The pressure is varied until the mean nearest-neighbour distance of SnSeS (P3m1), calculated with PBE+D3(BJ) in VASP 6.6.1, lies within 0.001 Å of 2.637 Å. The choice is limited to 0, 0.5, 1 and 1.5 GPa, since runs are possible only there.

The search starts at 0.5 GPa, which gives 2.640 Å. 1 GPa comes next and gives 2.636 Å. It was chosen because the value so far is too high and pressure usually brings the atoms closer together. The result is within the tolerance, and no further run is needed. Interpolation between the runs puts exactly 2.637 Å at about 0.875 GPa.